Goal: a transverse speed of sound of 2.99 km/s ± 0.04 km/s for NaH (rock salt), by varying the share of Na replaced by K. Calculations: PET-OMAD-S, UPET. The available settings are 0, 25, 50, 75 and 100 %, and no others.

Start at 100 %, which gives 2.67 km/s.
Since the first run, at an end setting, already gave a value that is too low, only one side is left. Next: 50 %, giving 3.00 km/s.
This matches 2.99 km/s within the tolerance. The search ends after two runs.